## Choice of a crystal among crystals of space group Imm2 by mean nearest-neighbour distance

A mean nearest-neighbour distance of 2.751 Å, within 0.030 Å, is the target for a search among 14 crystals of space group Imm2. The calculations use PBE in Quantum ESPRESSO, one candidate after another. The mean atomic mass of the candidates, known in advance, is listed below.

```
candidate      mean atomic mass (u)
ZrWN2                         75.77
NbW2Mo                       139.13
AlGa3InAs5                    72.56
AlGa3InN5                     42.10
ScAlGaN3                      30.61
Ga2InAsP2                     65.19
Cd3Te2Se                     111.90
BaLaBi                       161.74
CoPtRuSi6                     58.18
ZrNb2V2N5                     44.90
AlGa2As2P                     57.87
AlGa3InSb5                    95.98
AlGa3InP5                     50.58
Li4NbBi2SbO12                 42.62
```

Among crystals of space group Imm2, a higher mean atomic mass has mostly gone with a larger mean nearest-neighbour distance in earlier results, and the search uses this as a guide.

Starting with Li4NbBi2SbO12, the result is 1.943 Å.

The value is too low. With a higher mean atomic mass of 111.90 u, Cd3Te2Se is next and gives 2.751 Å.

This is the crystal that was looked for, and the search stops here.